### A target minimum optical phonon frequency among crystals of space group R3m

Which of 10 crystals of space group R3m has a minimum optical phonon frequency of 46 cm⁻¹, within 5 cm⁻¹? We calculate the minimum optical phonon frequency for one candidate at a time with GFN1-xTB in tblite. Before starting, we gather the mean nearest-neighbour distances of the candidates from earlier calculations, as shown in the table below.

| candidate | mean nearest-neighbour distance (Å) |
|---|---|
| B2PN | 1.698 |
| In5AsP4 | 2.586 |
| Al4GaAsP4 | 2.398 |
| B4P3N | 1.831 |
| Al4Ga3As7 | 2.437 |
| AlGa3SbP3 | 2.444 |
| Al2Ga3As4P | 2.432 |
| GeSnC12 | 1.607 |
| Si4Ge5Sn | 2.467 |
| Al2In3P5 | 2.484 |

Among crystals of space group R3m, a larger mean nearest-neighbour distance has mostly gone together with a lower minimum optical phonon frequency in earlier results. This helps us decide which candidate to try. Our first choice is B4P3N. Its minimum optical phonon frequency is 162 cm⁻¹. The result is above the target, so we pick a crystal with a larger mean nearest-neighbour distance. Al4GaAsP4, at 2.398 Å, gives 49 cm⁻¹. The value agrees with the target within the tolerance, and the search is complete after two runs.